Calculations with PBEsol in VASP 6.6.1 are used to find out which thickness of a film with (111) faces brings the mean nearest-neighbour distance of Ni (fcc) to 2.4266 Å, to within 0.0006 Å. No settings other than 4, 6, 8 and 10 Å can be used in the calculations.

Starting at 6 Å, the calculated value is 2.4249 Å. So far the value is too low, and one run cannot tell which way to go. The second run, at 8 Å, gives 2.4263 Å. Since this lies within the tolerance, no further runs are needed.